Searching among crystals that contain tungsten for a wanted elastic constant C12

Calculations with PBE in CP2K 2026.2 are used to identify which of 9 crystals that contain tungsten reaches an elastic constant C12 of 113 GPa, within 5 GPa, by taking the candidates one at a time.

The table below lists, for each candidate, the volume per atom obtained in earlier calculations.

| candidate | volume per atom (Å³) |
|---|---|
| NiW3 (Fm-3m) | 14.9 |
| AgWO3 (cubic perovskite) | 12.0 |
| PdW (P4/mmm) | 15.4 |
| WAs2 (I4/mmm) | 19.1 |
| NbW2 (I4/mmm) | 16.7 |
| WMoSiC (P3m1) | 12.6 |
| TaAl6W (P4/mmm) | 15.6 |
| WSe3 (P6/mmm) | 32.9 |
| WS3 (P6/mmm) | 27.9 |

In earlier results for crystals that contain tungsten, a larger volume per atom has mostly been accompanied by a lower elastic constant C12. We use this trend to decide which of the candidates to examine.

The first candidate is WMoSiC, and its elastic constant C12 comes out as 172 GPa. Because the last value is too high, the next candidate should have a larger volume per atom. NbW2, at 16.7 Å³, is chosen and yields 165 GPa. Being above the target, the result points toward a larger volume per atom, so we calculate WAs2 (19.1 Å³) and find 53 GPa. At this point the search comes to an end without finding the crystal it was after. Both the guiding rule and the earlier results indicate a volume per atom between 16.7 Å³ and 19.1 Å³, but among the candidates not yet tried there is none whose volume per atom lies between these bounds. The closest of the computed values was that of NbW2, namely 165 GPa.